This search looks for the share of Mg replaced by Zn that brings the volume per atom of Mg2SiGeN4 (Pc) to 11.320 Å³. A deviation of up to 0.010 Å³ is accepted. All runs use PBE in VASP. Only the settings 0, 25, 50, 75 and 100 % were available for the runs.

At 75 %, the calculation yields 11.211 Å³. This undershoots the target. To learn which way to move, we try 100 %. The result is 11.138 Å³. Reversing direction, we run at 50 %. It returns 11.282 Å³. The last change helped but was not enough. The next setting is 25 %, which gives 11.353 Å³. The settings 25 % and 50 % are neighbours, and their results bracket the target of 11.320 Å³. Both results miss the tolerance. The closest result, 11.353 Å³, comes from 25 %. Interpolating linearly between the two gives an estimate of about 37 %.

The runs described above are summarised here in the order in which they were performed.

| share replaced (%) | volume per atom (Å³) |
|---|---|
| 75 | 11.211 |
| 100 | 11.138 |
| 50 | 11.282 |
| 25 | 11.353 |